The ionisation energy of films that contain zinc: looking for a match

The task is to find, among 14 films that contain zinc, one whose ionisation energy equals 6.19 eV to within 0.10 eV. Candidates are calculated one after another with HSE06, using the unnamed code.

The following table gives the band gap for every candidate, taken from earlier calculations.

| candidate | crystal structure | film | band gap (eV) |
|---|---|---|---|
| Zn2Cd2SeS3(11-20) | R3m | 4.0 Å | 3.270 |
| Zn2GeSnAs4(100) | I-4 | 11.5 Å | 0.882 |
| ZnSiO3(11-20) | R-3 | 9.5 Å | 4.761 |
| Sr2ZnCu2S2O2(100) | I4/mmm | 4.0 Å | 1.104 |
| ZnSe(11-20) | R3m | 8.0 Å | 3.021 |
| TaZn2N3(100) | Cmc2_1 | 9.7 Å | 3.482 |
| HgZnTe2(110) | I-42d | 13.4 Å | 1.590 |
| Zn4CdTeSe4(11-20) | R3m | 4.1 Å | 3.233 |
| MgZn2P2(11-20) | P-3m1 | 9.8 Å | 1.289 |
| Mg2ZnCdSe4(100) | I-42m | 8.9 Å | 1.171 |
| Sr2ZnBiP(010) | P2_1/m | 8.9 Å | 1.273 |
| ZnGeO3(100) | Pnma | 10.1 Å | 3.369 |
| Zn2GaNO2(100) | Cmc2_1 | 14.4 Å | 2.770 |
| ZrZnN2(11-20) | P3m1 | 8.2 Å | 3.208 |

Among films that contain zinc, previous calculations indicate that a larger band gap usually goes with a higher ionisation energy. This trend informs which candidate to examine next.

The first calculation, for Sr2ZnBiP(010), yields 4.30 eV. The result falls short of the target, and the search turns to a larger band gap. The choice is Zn2GaNO2(100), at 2.770 eV, which yields 6.28 eV. Zn2GaNO2(100), with 6.28 eV, is the crystal sought, found after two runs.